The lattice parameter b of BeBr2 (Ibam) is to be brought to 10.7840 Å, within 0.0200 Å, by choosing the share of Br replaced by Se. Calculations use MACE-MPA-0+D3(BJ) in MACE. Only the settings 0, 5, 12.5 and 25 % are available for calculation.

At 25 %, the first run yields 11.0273 Å.

A value that is too high at the end of the range leaves only one direction open. This was the case for the first run. The next run used 12.5 %. The calculation gave 10.7725 Å. The target is met at 12.5 %, with 10.7725 Å. In total, two runs were made.